Aim: the biaxial strain in the (001) plane that brings the density of Hf3Ti5Si8 (Pm) to 6.419 g/cm³, within 0.007 g/cm³. Method: PBE in VASP 6.6.1. The protocol allows runs at 0, +0.5, +1 and +1.5 % and at no other settings.

I begin with a run at 0 % and obtain 6.560 g/cm³.
The last run left the value too high. Given that stretching a crystal usually lowers its density, the next setting should be +0.5 %. With it I get 6.512 g/cm³.
From a straight line through the last two results, I expect the target near +1.47 %. At +1.5 %, the nearest setting I can use, the result is 6.417 g/cm³.
This is within the tolerance, so I stop here.